# Matching a wanted minimum direct gap within crystals that contain copper: a computational search

We search 8 crystals that contain copper for one with a minimum direct gap of 5.228 eV (to within 0.100 eV), calculating candidates one by one with G0W0@r2SCAN in VASP. Structural relaxation was done separately, with r2SCAN. The mean atomic mass is already known for each candidate and is listed below.

| candidate | mean atomic mass (u) |
|---|---|
| YCuO2 (P6_3/mmc) | 46 |
| GaCu2BSe4 (I-4) | 65 |
| Cu4SiGeS6 (P1) | 46 |
| InCu2BSe4 (I-4) | 71 |
| AlCu2BSe4 (I-4) | 60 |
| CuBC4N4 (P-43m) | 18 |
| TlCu2BSe4 (I-4) | 82 |
| CuSbS2 (Pnma) | 62 |

We are guided by a trend from earlier results for crystals that contain copper: a higher mean atomic mass mostly comes with a smaller minimum direct gap.

We start with GaCu2BSe4, which gives 1.745 eV.

The result is below the target. Next is CuBC4N4, with a lower mean atomic mass of 18 u, giving 5.284 eV.

With this result the crystal meets the target of 5.228 eV, and we stop after two runs.